**The maximum zone-centre phonon frequency without LO shift of crystals of space group I4mm: locating a crystal with a wanted value**

The task is to find which of 9 crystals of space group I4mm has a maximum zone-centre phonon frequency without LO shift of 207.4 cm⁻¹, within 20.0 cm⁻¹. For this, the maximum zone-centre phonon frequency without LO shift of one candidate after another is calculated with PET-OMAD-S, using UPET.

Earlier calculations have provided the volume per atom of all candidates. They are collected in the following table.

| candidate | volume per atom (Å³) |
|---|---|
| Zr2NbCN2 | 11.63 |
| YAlInSb3 | 26.84 |
| CdSnPbS3 | 23.28 |
| Hf2NbCN2 | 11.35 |
| Ti2NbCN2 | 9.95 |
| Cs2Tl2BrCl5 | 34.50 |
| AlCu2Ag2 | 14.11 |
| Mo2TeSO12 | 14.89 |
| CuAgSn | 17.31 |

In earlier results for crystals of space group I4mm, crystals with a larger volume per atom mostly showed a lower maximum zone-centre phonon frequency without LO shift. Candidates are therefore picked with this trend in mind. The first candidate is Hf2NbCN2, for which a maximum zone-centre phonon frequency without LO shift of 613.3 cm⁻¹ is obtained. The value is too high. The next candidate is therefore CdSnPbS3, whose volume per atom of 23.28 Å³ is larger, and 260.3 cm⁻¹ is found for it. From the last two results, a straight line suggests a volume per atom of about 25.07 Å³. The candidate closest to this is YAlInSb3, with 26.84 Å³, and a value of 195.7 cm⁻¹ is found. This result lies within the tolerance, and the search among the crystals is stopped here after three runs.